The aim is to find the biaxial strain in the (001) plane at which CaSn3 (Cu3Au type) attains a density of 6.24 g/cm³ (tolerance 0.01 g/cm³). Calculations with r2SCAN in GPAW 26.7.0 are used to answer this. Results can be obtained at -0.75, 0, +0.75 and +1.5 %. Intermediate or additional settings are not available.

The run at +0.75 % returns 6.14 g/cm³. At this stage the result is too low. It is known that stretching a crystal usually lowers its density. The search therefore moves to −0.75 %, where the value is 6.24 g/cm³. The target is thereby reached within the tolerance, which ends the search after a total of two runs.